To find the thickness of a film with (110) faces that brings the electron affinity of InN (zinc blende) to 4.615 eV (within 0.030 eV), I ran a series of r2SCAN calculations in GPAW 26.7.0. Runs are only possible at 3.5, 7.1, 10.6 and 14.1 Å, so I'll stick to those.

My first run was at 10.6 Å, which gives 4.779 eV. That is too high, and one run doesn't tell me which way to go, so I made a second run at 7.1 Å. It gives 4.619 eV. That falls inside the tolerance, and the search took two runs in total.